We wish to determine the biaxial strain in the (11-20) plane for which AlInAs2 (P3m1) has a density of 4.903 g/cm³, allowing a tolerance of 0.010 g/cm³. Each trial is a calculation with HSE06, carried out in VASP 6.6.1. Calculations are available only at the following settings: -3, -2, -1 and 0 %.

A first calculation at 0 % gives a value of 4.745 g/cm³. As the value found so far is too low and stretching a crystal usually lowers its density, the search continues with −1 %. The result at this setting is 4.807 g/cm³. From a linear estimate based on the last two runs, the target should be reached at about −2.5 %. The run at −3 %, the nearest possible setting, gives 4.927 g/cm³. The results at −3 % and −1 % lie on either side of the target, so we choose −2 %, which lies between them. This gives 4.868 g/cm³. The search ends without a suitable setting. The results for −3 % and −2 %, which are adjacent settings, lie on either side of 4.903 g/cm³, yet neither is within the tolerance. Of the two, −3 % comes closest, giving 4.927 g/cm³. Interpolating linearly between them, one would reach the target at about −2.6 %.